Among 14 crystals that contain sodium, you look for a volume per atom of 9.79 Å³, with a tolerance of 1.00 Å³. The calculations run one by one in the unnamed plane-wave code with PBE. You start from the known mean atomic masses of the candidates, listed below.

| candidate | structure | mean atomic mass (u) |
|---|---|---|
| NaH4 | Amm2 | 5.40 |
| NaH | P4/nmm | 12.00 |
| Na3H | Cu3Au type | 17.49 |
| NaReS2 | R-3m | 68.33 |
| NaY4Tl3 | Im-3m | 123.97 |
| KNaF2 | R-3m | 25.02 |
| Na2Y | I4/mcm | 44.96 |
| NaI | rock salt | 74.95 |
| Na4F3 | P-43m | 21.28 |
| NaMg2Si2 | P-3m1 | 25.55 |
| NaH2 | R-3m | 8.34 |
| NaHf2 | P6/mmm | 126.66 |
| Na5ZrO2 | P-3m1 | 29.77 |
| NaCuH4 | P4/mmm | 15.09 |

The choice follows a trend from earlier results for crystals that contain sodium. Where the mean atomic mass is higher, the volume per atom is mostly larger as well. KNaF2 comes first, with a volume per atom of 16.27 Å³. To bring the value down, you take NaH4, with a lower mean atomic mass (5.40 u), and obtain 9.33 Å³. The value is close enough to 9.79 Å³, so this crystal is the answer.